The goal is an effective electron mass of 0.485 mₑ, within 0.010 mₑ, among 9 crystals of four elements. The candidates are calculated one by one with PBE in SIESTA 5.4.2.

For each candidate, the minimum direct gap is known from earlier work, and the table below summarises it.

| candidate | structure | minimum direct gap (eV) |
|---|---|---|
| BaSrAsI | R3m | 1.9 |
| BaCdSeO | Pm | 0.4 |
| NbPb2BiO6 | Pmm2 | 1.9 |
| Cs2AgSbBr6 | Fm-3m | 1.9 |
| Mg2Hg2SeS3 | R3m | 0.8 |
| LaLuSi2O7 | C2 | 4.6 |
| Ti2Pt2SiGe | R3m | 1.2 |
| Mg2Pb2Te3Se | Fmm2 | 1.4 |
| K2CdHgCl6 | P4/mmm | 1.6 |

Since earlier results for crystals of four elements show that those with a larger minimum direct gap mostly have a larger effective electron mass, we let the minimum direct gap guide which candidate comes next.

For K2CdHgCl6, the first candidate, the calculation yields 0.208 mₑ. Below target. A candidate with a larger minimum direct gap is taken: LaLuSi2O7, minimum direct gap = 4.6 eV, giving 0.547 mₑ. The target lies below this value. The next crystal should have a smaller minimum direct gap, and BaSrAsI, at 1.9 eV, is chosen. Its result is 0.479 mₑ. This crystal meets the tolerance, and the search closes after three runs.